# The lattice parameter a of crystals of space group R3m that contain silver and the search for a target value

The aim is to find which of 8 crystals of space group R3m that contain silver has a lattice parameter a of 2.889 Å, within 0.003 Å. The lattice parameter a is calculated for one candidate at a time with EAM in LAMMPS 22 Jul 2025. Each candidate's mean atomic mass is known in advance and is given in the following table.

| candidate | mean atomic mass (u) |
|---|---|
| Cu4Ag3Pt | 97 |
| AlCu2Ag2 | 74 |
| CoNi3Ag4 | 83 |
| CoCuAg2 | 85 |
| CoCu2Ag2 | 80 |
| TiAl2Ag | 52 |
| Al3Cu3Ag | 54 |
| Al2CuAg | 56 |

For crystals of space group R3m that contain silver, earlier results show that a higher mean atomic mass mostly goes with a smaller lattice parameter a, and the choice of candidates followed this trend.

Starting with CoCu2Ag2, the calculated lattice parameter a is 2.735 Å. The result is below the target, so we choose a crystal with a lower mean atomic mass, namely TiAl2Ag (52 u). It gives 2.888 Å. This crystal is therefore the one the search was looking for.